# BiS2 (C2/m): reaching a set density by adjusting share of Bi replaced by Sb

This part concerns BiS2 (C2/m). Using HSE06+D3 calculations in VASP 6.6.1, I search for the share of Bi replaced by Sb at which its density is 4.56 g/cm³, give or take 0.10 g/cm³. I can only run calculations at the following settings: 0, 25, 50, 75 and 100 %.

My first calculation was at 50 %. The result is 5.28 g/cm³. This is too high. One run does not tell me which direction to go, so I made a second run at 25 %, which gives 5.77 g/cm³. Drawing a straight line through the last two results, I estimate the target at roughly 87 %. I ran the closest available setting, 75 %, and got 4.75 g/cm³. The result is still short of the target, so I went further, to 100 %. The result there is 4.24 g/cm³. The search stops here without success. Between the neighbouring settings 75 % and 100 %, the result passes the target of 4.56 g/cm³, but neither of them comes within the tolerance. Of the two, 75 % is closer, giving 4.75 g/cm³. Linear interpolation between their results puts the target at about 84 %.